The task for GaBAsN (P-6m2) is to find the share of Ga replaced by Al that brings its mean nearest-neighbour distance to 1.8782 Å, within 0.0009 Å, using PBE+D3(BJ) calculations in Quantum ESPRESSO 7.5. Of all possible settings, only 0, 33.3, 66.7 and 100 % can be used in a run.

Starting point 0 % yields 1.9003 Å. With the starting run at the edge of the range and its value too high, all remaining candidates lie on one side. Result for 33.3 %: 1.8829 Å.

Still short of the target, though the direction was right. Next is 66.7 %, with 1.8805 Å. Drawing a straight line through the two latest results puts the target at about 99 %, so 100 % is used as the nearest available setting. Result: 1.8782 Å. That is within tolerance, so the search stops here.